# Searching films that contain phosphorus for a wanted ionisation energy

We search 14 films that contain phosphorus for an ionisation energy of 5.238 eV, within 0.040 eV, using PBE calculations in CP2K 2026.2, one candidate after another. Structures were not relaxed with the method used here but earlier, with PBEsol. For each candidate, the band gap was obtained in earlier calculations. The values are collected here.

```
candidate,crystal structure,film,band gap (eV)
GaInSbP(11-20),R3m,8.5 Å,0.991
Al4GaSb2P3(11-20),R3m,8.1 Å,0.871
AlGaInP3(110),C222_1,15.9 Å,0.728
Si15P2N18(0001),–,"7 Å, P at the surface",1.453
Al2GaAsP2(010),Imm2,11.7 Å,1.037
In6AsP5(010),Cm,12.5 Å,1.020
AlIn2SbP2(010),Imm2,10.6 Å,0.392
InBP2(11-20),R3m,3.6 Å,1.228
Sc5Al5In10P4N16(010),–,"8 Å, P at the surface",1.221
GaIn4As4P(010),Imm2,6.3 Å,0.178
B2PN(11-20),R3m,7.2 Å,0.193
GaIn3As2P2(010),Cm,4.2 Å,1.691
GaP(110),zinc blende,11.6 Å,1.103
Li3P(10-10),P6_3/mmc,10.9 Å,0.372
```

Among films that contain phosphorus, earlier results show that a larger band gap mostly goes with a higher ionisation energy. We use this to choose the next candidate.

1. As a first candidate, GaIn4As4P(010) gives 4.731 eV.
2. That is too low, so the next candidate should have a larger band gap: AlGaInP3(110), with 0.728 eV. It gives 5.219 eV.

That is within the tolerance, so this crystal is the answer, found after two runs.